The aim was to find the strain along [100] under uniaxial stress at which the band gap of Ta2O5 (Cmmm) reached 4.389 eV, within 0.006 eV. Calculations with GLLB-SC in GPAW were used to answer this. The crystal structures had been relaxed with r2SCAN before these calculations. Calculations could be carried out only at -0.8, 0, +0.8 and +1.6 %.

The first run, at 0 %, gave 4.464 eV. Being too high, the first result alone did not indicate which way to move. A second run at -0.8 % gave 4.502 eV. A straight line through the last two runs reached the target at about +1.58 %. The nearest setting available was +1.6 %, which gave 4.391 eV. This met the tolerance, and no further runs were needed. In total, three runs were made.

The runs are tabulated below in the order in which they were performed.

| strain (%) | band gap (eV) |
|---|---|
| 0 | 4.464 |
| -0.8 | 4.502 |
| 1.6 | 4.391 |